The task is to find the biaxial strain in the (001) plane for which the strain normal to the plane of MgZn2CdO4 (Pm) equals -0.922 %, allowing 0.200 %. Runs are done with SevenNet-l3i5 in SevenNet. The available settings are -1.6, -0.8, +0.8 and +1.6 %. No runs are possible between or beyond them.

Run 1, at +1.6 %, gives -1.746 %. The result is too low, and a crystal that is stretched in a plane usually gets thinner across it. Moved to +0.8 % accordingly, which gives -0.877 %. This is close enough to -0.922 %, so the search ends here, after two runs.